The following question is considered: which of 8 crystals of space group Cm has a minimum direct gap of 2.0 eV, within 0.1 eV? The minimum direct gap is obtained with LDA in VASP 6.6.1, one candidate after another.

The table below lists the formation energy of the candidates, as obtained in earlier calculations.

\begin{tabular}{lr}
\hline
candidate & formation energy (eV/atom) \\
\hline
Mg5CdO6 & -2.65 \\
AlInO3 & -2.55 \\
GaInTe3 & -0.17 \\
GaInS3 & -0.65 \\
GaInSe3 & -0.44 \\
ZnCd3Se4 & -0.56 \\
AlGa2In2As5 & -0.29 \\
Cd4TeSe3 & -0.48 \\
\hline
\end{tabular}

In earlier results for crystals of space group Cm, the minimum direct gap mostly falls as the formation energy rises, a higher formation energy going with a smaller minimum direct gap. This trend guides the selection.

1. A value of 0.5 eV results for ZnCd3Se4, the first candidate.
2. The value is too low. The next candidate is therefore Mg5CdO6, whose formation energy is lower, at -2.65 eV/atom, and for which 2.0 eV is obtained.

The target of 2.0 eV is met within the tolerance, and the search among the crystals ends here.